The question is which of 10 crystals of space group R-3m has an effective electron mass equal to 1.0 mₑ to within 0.1 mₑ. Candidates are calculated one after another with GLLB-SC, using GPAW. Structural relaxation was performed separately, with PBEsol. Values of minimum direct gap for all candidates are available from earlier calculations and are given in the table.

```
candidate  minimum direct gap (eV)
KBiS2                          3.2
NaSbTe2                        1.7
K4HgP2                         3.2
InAgO2                         2.1
LiCoO2                         2.6
Ba2PCl                         2.8
YTlS2                          3.8
SrCdF4                         8.2
BaCdF4                         8.0
ZnGeN2                         2.1
```

In earlier results for crystals of space group R-3m, crystals with a larger minimum direct gap mostly also had a larger effective electron mass, and this is used to direct the search.

The first candidate is Ba2PCl. Its effective electron mass is 0.5 mₑ.

Below target. Selecting a larger minimum direct gap: YTlS2, minimum direct gap 3.8 eV, result 1.0 mₑ.

The result agrees with the target of 1.0 mₑ within the tolerance. This crystal is therefore the one sought, found after two runs.